**Choosing a crystal with a set mean nearest-neighbour distance from a group of crystals of space group C2/m**

Among 15 crystals of space group C2/m, the aim was to find one with a mean nearest-neighbour distance of 1.8792 Å, within 0.0400 Å. Each candidate was calculated separately with MACE-MPA-0 in MACE.

The table below gives the mean atomic mass of every candidate, which was known before the search.

```
candidate  mean atomic mass (u)
HfTi2SiO8                    36
Sr2SO5                       36
Co2NiSi6                     38
Y2Ta2O9                      53
SiGe6                        66
Mg2Sn3O8                     41
Al6Ag                        39
V3IrO8                       39
Mg3Zn2S5                     36
Sr2TiSnO6                    44
In3Ag5O4                     79
SrCa5                        48
GaIn5Sb6                    115
Y2ScCu3O6                    42
NbAlO4                       31
```

Earlier results for crystals of space group C2/m showed that those with a higher mean atomic mass mostly had a larger mean nearest-neighbour distance, and this was used to guide the choice of candidates.

For the first candidate, SiGe6, the mean nearest-neighbour distance was 2.4358 Å. To bring the value down, a candidate with a lower mean atomic mass was needed. The choice was Sr2TiSnO6, at 44 u, and its result was 2.1001 Å. This was too high, so a crystal with a lower mean atomic mass was chosen next: HfTi2SiO8, whose mean atomic mass was 36 u. It gave 1.8782 Å. Since this was close enough to 1.8792 Å, this crystal was the one looked for and the search ended after three runs.